I searched for the biaxial strain in the (0001) plane at which the calculated density of MoTeSe (P-3m1) equals 7.54 g/cm³ within 0.02 g/cm³. All runs used PBE+D3(BJ) in VASP. Only a fixed set of settings could be run, namely 0, +1, +2 and +3 %.

The starting point was 0 %, where the value came out as 7.65 g/cm³. It is known that stretching a crystal usually lowers its density. Because the current value was too high, this pointed to +2 % as the next setting, and the run there gave 7.42 g/cm³.

The last two runs, joined by a straight line, point to about +1.0 %. I therefore calculated at +1 % and obtained 7.53 g/cm³. Since this value lies within the tolerance, no further runs were needed, and the search took three runs in total.